### NaCuSe (P4/nmm): setting the minimum direct gap by changing the biaxial strain in the (110) plane

The target is a minimum direct gap of 1.21 eV for NaCuSe (P4/nmm), with a tolerance of 0.01 eV. The biaxial strain in the (110) plane is varied, and each setting is calculated with mBJ in VASP. Relaxation of the structures was done earlier, with PBE. Only the values 0, +0.8, +1.6 and +2.4 % can be sampled in the calculations.

At 0 %, the first run gives 1.31 eV. Run one used the outermost setting, and the value came out too high. The remaining settings are all on one side. The search moved to +0.8 %. This run gave 1.29 eV.

The value moved toward the target but did not reach it. The next run goes further, to +1.6 %. It gives 1.28 eV. The last change helped but fell short. At +2.4 %, further along, the result is 1.22 eV. This result lies close enough to the target of 1.21 eV. The search stops after four runs.